For LiYO2 (P2_1/c), the aim was to find the biaxial strain in the (001) plane at which the strain normal to the plane came to 1.18 %, to within 0.20 %. This was done by calculations with PET-OMat-S, using UPET 0.3.1. Calculations could be performed at -2.4, -1.2, +1.2 and +2.4 %, and at these settings alone.

A first run was made at +1.2 %. It gave −1.06 %.

The value obtained so far was too low. Since a crystal that is stretched in a plane usually gets thinner across it, the next run used −2.4 %, which gave 2.27 %.

A straight line through the two most recent runs met the target at roughly −1.2 %. Since −1.2 % was the nearest available setting, it was taken next. It gave 1.11 %.

This result met the target of 1.18 % within the tolerance, which ended the search after three runs.

For reference, every run of this search is collected below in chronological order.

\begin{tabular}{lr}
\hline
strain (\%) & normal strain (\%) \\
\hline
1.2 & -1.06 \\
-2.4 & 2.27 \\
-1.2 & 1.11 \\
\hline
\end{tabular}